The question for this entry: at which biaxial strain in the (0001) plane does the density of Si4GeC5 (R3m) reach 3.663 g/cm³, within 0.020 g/cm³? We answer it with PBE calculations in VASP. Runs are possible only at -1.5, 0, +1.5 and +3 %.

We start at -1.5 % and get 3.861 g/cm³. The value so far is too high. Since stretching a crystal usually lowers its density, the next setting to try is 0 %, which gives 3.758 g/cm³. From the last two runs, a straight line predicts the target at roughly +1.4 %. The nearest setting on offer is +1.5 %. It yields 3.658 g/cm³. That is within the tolerance, so the search ends here.